I searched for the biaxial strain in the (0001) plane at which the mean nearest-neighbour distance of TiSnC2 (R-3m) is 2.250 Å, give or take 0.003 Å, using revPBE in VASP 6.6.1. Only -3.6, -2.4, -1.2 and 0 % are available as settings for these runs.

The run at 0 % came first, with 2.270 Å. With the current value too high, and given that stretching a crystal usually moves its atoms apart, the sensible next step was −1.2 %. It produced 2.257 Å.

A straight line through the last two runs reaches the target at about −1.8 %. The nearest setting available is −2.4 %, which gave 2.244 Å. Neither of the adjacent settings −2.4 % and −1.2 % gets within the tolerance, although 2.250 Å lies between what they give. The best of them is −2.4 %, with 2.244 Å. By linear interpolation the target would be reached at about −1.8 %, which is not one of the available settings.